## On the choice of biaxial strain in the (0001) plane that gives GaIn2N3 (P3m1) a desired density

Calculations with PET-OMat-S in UPET are used to determine the biaxial strain in the (0001) plane at which GaIn2N3 (P3m1) attains a density of 6.747 g/cm³, to within 0.020 g/cm³. It should be kept in mind that the available settings are restricted to -4.5, -3, -1.5 and 0 %, and no calculation can be performed between or beyond them.

A first calculation at 0 % yields 6.450 g/cm³. It is known that stretching a crystal usually lowers its density. With the current value too low, this fixes the side on which the search must continue, and the run with -1.5 % returned 6.590 g/cm³. Drawing a straight line through the last two points, one expects the target near -3.2 %. The run at -3 %, the nearest setting to this, yields 6.739 g/cm³. This lies within the tolerance, and the search ends here.